This record addresses the following question: which of 10 crystals that contain cerium has a volume per atom of 17.41 Å³, within 0.60 Å³? The volume per atom is calculated for one candidate at a time with MACE-MPA-0 in MACE 0.3.16. For every candidate, the mean atomic mass is available in advance, as shown here.

```
candidate           mean atomic mass (u)
CeGaNi2As (I4mm)                   80.43
CeRh2As2 (P4/nmm)                  99.16
CeTiS2 (R-3m)                      63.03
Ba2CeTiO6 (P4/mmm)                 55.86
CeY2H9 (P-3m1)                     27.25
CeTi2Sn2Sb (P4mm)                  99.17
Ce4Se3O4 (Amm2)                    78.31
CeSn3 (Cu3Au type)                124.06
La2CeH9 (P-3m1)                    35.58
CeGdCuO4 (Cmcm)                    60.70
```

Earlier results for crystals that contain cerium show that those with a higher mean atomic mass mostly have a larger volume per atom. This guides the choice of the next candidate.

The first calculation, for La2CeH9, yields 10.48 Å³. Too low, so the search moves to a higher mean atomic mass. CeGaNi2As, with 80.43 u, gives 16.74 Å³. Since the result is below target, CeTi2Sn2Sb is chosen for its higher mean atomic mass of 99.17 u. It gives 25.52 Å³. To bring the result down, a crystal with a lower mean atomic mass is chosen, namely CeRh2As2 at 99.16 u, and it yields 18.32 Å³. The search ended without a match. Taken together, the results so far and the search rule place the wanted crystal at a mean atomic mass between 80.43 u and 99.16 u, but none of the untried candidates falls in that range. The closest result was that of CeGaNi2As, at 16.74 Å³.